Choosing biaxial strain in the (001) plane to set the volume per atom of CsW2O6 (Fd-3m)

At which biaxial strain in the (001) plane does the volume per atom of CsW2O6 (Fd-3m) reach 16.909 Å³, within 0.030 Å³? I answer this with MACE-MPA-0 calculations in MACE. Runs are available at 0, +1, +2 and +3 % and at no other settings.

My first run is at +2 %. It gives 16.708 Å³. My current result is too low, and stretching a crystal usually gives it more volume. I therefore chose +3 % and obtained 16.922 Å³.

This meets the target within the tolerance, which ends the search after two runs. Exactly 16.909 Å³ would lie at roughly +2.94 %, interpolating between runs.